### Which value of the share of Mg replaced by Zn brings MgO (Pm-3n) to the wanted band gap

I wanted to find the share of Mg replaced by Zn at which MgO (Pm-3n) has a band gap of 1.384 eV (tolerance 0.070 eV), so I ran VASP 6.6.1 with r2SCAN at several settings. All structures had been relaxed with PBE first, and I used them as they were. Runs are possible only at 0, 16.7, 66.7, 83.3 and 100 %.

Starting at 0 %, I got a value of 3.322 eV. The value from my first run was too high, and that run had used the last setting available in that direction. That left one side only, so I tried 66.7 % and got 1.876 eV. The last two runs, joined by a straight line, point to about 89 %. I went with 83.3 %, the closest I could do, which gave 1.536 eV. Still not far enough, so I pushed on to 100 %, which gave 1.350 eV. This meets the target of 1.384 eV within the tolerance, and I ended the search after four runs.